This section looks for the pressure that brings the density of CuSe (P6_3/mmc) to 6.665 g/cm³ within 0.030 g/cm³. Each run is a PBEsol calculation in VASP. The settings we are able to run are 0, 3, 6 and 9 GPa, and no others.

Our starting point is 0 GPa, with a result of 6.083 g/cm³.

The result so far is too low. Since pressure raises the density, the next run uses 3 GPa, which gives 6.304 g/cm³.

Drawing a straight line through the last two results, the target lies near 7.9 GPa. The nearest available setting, 9 GPa, gives 6.678 g/cm³.

This is within the tolerance of the target, so the search stops here.